The search concerned Ga2Ge2O5 (P-3m1): at which pressure would its lattice parameter c be 12.7545 Å, within 0.0080 Å? It was carried out with rev-vdW-DF2 in VASP 6.6.1. Only the settings 0, 0.5, 1 and 1.5 GPa were open to calculation.

At 0 GPa, the first calculation yielded 12.8258 Å.

So far the result had been too high. It is known that pressure usually shortens the lattice parameters. The search therefore moved to 1 GPa, and this gave 12.6999 Å.

By a linear estimate through the last two points, the target lay at about 0.57 GPa. At 0.5 GPa, the nearest setting that could be used, the result was 12.7563 Å.

It fell within the tolerance, so the search stopped at this point.